The thickness of a film with (10-10) faces at which CdS (wurtzite) has a minimum direct gap of 3.005 eV (tolerance 0.030 eV) is determined from a series of PBE0@PBE calculations with GPAW 26.7.0. All structures had been relaxed with PBEsol before these calculations. Calculations are available only at 3.6, 7.2, 10.7 and 14.3 Å.

Run 1: 3.6 Å, result 3.655 eV. The value from the first run, taken at the outermost setting, was too high. This left one side of the range open, and 7.2 Å was tried next, with the result 3.240 eV. A further step in the same direction, to 10.7 Å, gives 3.089 eV. The value moved toward the target without reaching it, so the setting is taken further, to 14.3 Å. Result: 3.005 eV. This satisfies the tolerance for the target value 3.005 eV, and the search ends after four runs.